Among 10 crystals of space group I4/mmm, I wanted one with a mean nearest-neighbour distance of 2.465 Å, to within 0.030 Å. The mean nearest-neighbour distance was calculated with PBEsol in the unnamed code for one candidate at a time. This table gives the mean atomic mass of each candidate, known before the search.

```
candidate	mean atomic mass (u)
Cd2SiO4	45
CoCu2	62
CaCu2P2	46
InAuSn	144
LiAu2Sb2	129
Mn2Al	46
CsCr2P2	60
Na5BrCl4	34
V2Sn	74
La2NiO4	57
```

The choice follows a trend seen earlier among crystals of space group I4/mmm, where a higher mean atomic mass mostly goes with a larger mean nearest-neighbour distance.

First candidate: LiAu2Sb2, with 2.901 Å. That is too high, so next is a crystal with a lower mean atomic mass: V2Sn, with 74 u. It gives 2.617 Å. A straight line through the last two results puts the target at a mean atomic mass of about 45 u. The nearest candidate left is Cd2SiO4 (45 u), and it gives 1.924 Å. Drawing a straight line through the last two results points to a mean atomic mass near 68 u. I ran CoCu2, with 62 u, and got 2.452 Å. That is close enough to 2.465 Å, so the search ends with this crystal.